The task is to find the strain along [010] under uniaxial stress that gives Mo2TeSe2S (Pm) a volume per atom of 20.52 Å³ within 0.02 Å³. Each run is an r2SCAN+D3(BJ) calculation in GPAW 26.7.0. Calculations can only be done at -3, -2, -1 and 0 %.

A first calculation at 0 % returns 20.92 Å³. So far the value is too high. The next setting follows from the fact that stretching a crystal usually gives it more volume, which points to −1 %. Its result is 20.79 Å³. Drawing a straight line through the last two results gives roughly −3.1 %. The next run is at −3 %, the nearest available setting, and gives 20.53 Å³. With this result inside the tolerance, the search is complete after three runs.

The table below lists every run from the steps above in chronological order.

```
strain (%)	volume per atom (Å³)
0	20.92
-1	20.79
-3	20.53
```